Selecting from crystals of four elements by target minimum direct gap

Target: a minimum direct gap of 1.3 eV, within 0.1 eV, among 11 crystals of four elements. Each candidate is calculated in turn using HSE06 in the unnamed plane-wave code. The geometries used were relaxed with PBEsol in advance.

Known values of mean atomic mass for all candidates are as follows.

```
candidate          mean atomic mass (u)
TaAlPb2O6 (Pmm2)                     72
TiMnRhGe (F-43m)                     70
ZrHfTi2O8 (Pmm2)                     41
ZrHf2Pb3O9 (P4mm)                    81
AlInSbAs (P3m1)                      85
SrZnTeO (Cmcm)                       74
Zn4HgTe2Se3 (R3m)                    95
Ti2GeSnO8 (Pmmm)                     35
Y3Sc4GaN8 (Pmmm)                     39
AlInCu2O4 (C2/m)                     42
Na2Cu2TeO6 (C2/m)                    36
```

The choice is guided by earlier results for crystals of four elements: where the mean atomic mass is higher, the minimum direct gap is mostly smaller.

A first calculation, for TiMnRhGe, gives 1.5 eV.

Too high, so the search moves to a higher mean atomic mass and takes SrZnTeO, with 74 u. The result is 1.3 eV.

Close enough to 1.3 eV, so this crystal is the one looked for.